**Which strain along [001] under uniaxial stress brings Zr3HfO8 (Pmm2) to the wanted mean nearest-neighbour distance**

You wanted to know at which strain along [001] under uniaxial stress Zr3HfO8 (Pmm2) has a mean nearest-neighbour distance of 2.058 Å, to within 0.001 Å. I ran PET-OMAD-S+D3(BJ) in UPET at several settings to find out. Only -1.2, 0, +1.2 and +2.4 % are available as settings for these runs.

The first run, at 0 %, gave 2.063 Å. Since the value was too high and a single run gives no direction, I tried +1.2 % next and got 2.058 Å. Since that falls inside the tolerance, no further runs were needed. In total it took two runs.